**Picking a crystal with a given Debye temperature from crystals of space group P-6m2**

Goal: among 11 crystals of space group P-6m2, find one whose Debye temperature is 560.2 K, allowing 10.0 K either way. We run MACE-MPA-0 in MACE for one candidate at a time.

Earlier calculations give the mean nearest-neighbour distance for each candidate:

```
candidate,mean nearest-neighbour distance (Å)
Mo2AsP,2.46
Zr5Hf3N8,2.28
Y2GaInS6,2.54
HfNb5N6,2.22
PtRu5,2.65
ZrVN2,2.15
HfTiWC,2.37
NiPtRh6,2.68
Mg2PCl,2.58
NiRu5,2.62
WMo3N4,2.16
```

In earlier results for crystals of space group P-6m2, the crystals with a lower Debye temperature were mostly the ones with a larger mean nearest-neighbour distance, so we use the mean nearest-neighbour distance to guide the search.

Our first calculation is for WMo3N4. The result is 675.0 K. The result is above the target, so we move to a larger mean nearest-neighbour distance and try HfTiWC, at 2.37 Å. It gives 302.4 K. A straight line through the last two results puts the target at a mean nearest-neighbour distance of about 2.22 Å. Of the candidates left, HfNb5N6 comes nearest (2.22 Å), and it gives 662.5 K. A linear estimate based on the last two results lands at a mean nearest-neighbour distance of about 2.26 Å. The nearest remaining candidate, Zr5Hf3N8 (2.28 Å), gives 567.0 K. This crystal meets the target of 560.2 K within the tolerance, and the search ends.